It is to be determined which of 13 crystals of space group P2_1/c that contain tellurium reaches a band gap of 0.434 eV, with a tolerance of 0.100 eV. The calculations are run one candidate at a time in VASP 6.6.1, with PBEsol. For reference, mean nearest-neighbour distance is listed below for all candidates, taken from calculations made earlier.

```
candidate  mean nearest-neighbour distance (Å)
SnTe2O6                                 1.9164
Ag2Te                                   2.8225
Cd3TeO6                                 2.0334
PdPtTe4                                 2.7054
LiScTe4                                 2.8182
K2TeCl6                                 2.6816
Pt5Te4                                  2.5651
LaCuTeS                                 2.4998
VTeO4                                   1.8648
AgIrTe4                                 2.6778
PbPTe3                                  2.5857
TiTe2O6                                 1.9016
SiTe2O6                                 1.8159
```

The candidates were chosen with the help of a trend seen in earlier results for crystals of space group P2_1/c that contain tellurium: where the mean nearest-neighbour distance is larger, the band gap is mostly smaller.

The search is started with PdPtTe4. Its band gap is found to be 0.000 eV.

The value lies below the target, and a candidate with a smaller mean nearest-neighbour distance is taken: PbPTe3 (2.5857 Å), which gives 0.422 eV.

This crystal matches the target of 0.434 eV within the tolerance and is taken as the result of the search.